We are given 8 crystals of space group P1 and wish to find one whose band gap lies within 0.080 eV of 2.037 eV. The band gap is computed for a single candidate at a time, with LDA in VASP 6.6.1.

The following table lists the mean nearest-neighbour distance of the candidates, as found in earlier calculations.

| candidate | mean nearest-neighbour distance (Å) |
|---|---|
| K2Li8TaNbO10 | 1.956 |
| SrCa3Zn2W2O12 | 2.011 |
| CsZnBAsPO8 | 1.677 |
| Mg4SiGe3N8 | 1.865 |
| ZrSi2GeN4O2 | 1.725 |
| Zn4Si3GeN8 | 1.811 |
| Cs8Mg4SbAs3I4 | 3.050 |
| Sc2CdS4 | 2.405 |

For crystals of space group P1, earlier results indicate that the band gap is mostly smaller where the mean nearest-neighbour distance is larger. We let this steer the search.

For the first candidate, SrCa3Zn2W2O12, we obtain a band gap of 3.012 eV. Since the value is too high, we choose Sc2CdS4, with a larger mean nearest-neighbour distance of 2.405 Å, and obtain 2.080 eV. That matches the target of 2.037 eV, so this crystal is the one sought.